Screening crystals of four elements for a given minimum direct gap

The aim is to find which of 9 crystals of four elements has a minimum direct gap of 0.46 eV, within 0.09 eV. The minimum direct gap is calculated for one candidate at a time with rSCAN in VASP 6.6.1. The calculations used crystal structures relaxed with r2SCAN. Each candidate is listed below with its known mean atomic mass.

| candidate | structure | mean atomic mass (u) |
|---|---|---|
| Sr2AlBiO6 | Fm-3m | 51 |
| SrCaZr2O6 | P4/mmm | 41 |
| YScBN3 | Imm2 | 31 |
| KYMgH6 | P3m1 | 18 |
| GaIn4BP6 | Cm | 60 |
| Sr2HfTiO6 | Pmm2 | 50 |
| K2TaSbO6 | P4/mmm | 48 |
| Zn2Ge2Sb3P | C2 | 84 |
| Al5GaAs2P4 | Cm | 40 |

Earlier results for crystals of four elements show that those with a higher mean atomic mass mostly have a smaller minimum direct gap. This was used to guide the choice.

The first candidate is SrCaZr2O6, with a minimum direct gap of 4.19 eV.

Since the value is too high, the next candidate should have a higher mean atomic mass. Zn2Ge2Sb3P (84 u) is chosen and gives 0.41 eV.

The result matches the target of 0.46 eV, so this is the crystal sought. The search took two runs.